Aim of this series: the strain along [0001] under uniaxial stress giving InAlN2 (P3m1) a minimum direct gap of 0.503 eV within 0.007 eV, found from runs with PBE in GPAW 26.7.0. We could run the calculations at 0, +0.5, +1 and +1.5 %, and at no other settings.

The first run, at +0.5 %, gave 0.522 eV.

Since the value was too high and one run gave no direction, the next run was placed at +1 %. Result: 0.486 eV.

The search ended without a match. The target, 0.503 eV, lay between the results for +0.5 % and +1 %, two neighbouring settings, yet both missed it by more than the tolerance. +1 % came closest at 0.486 eV. Linear interpolation put the target at roughly +0.76 %.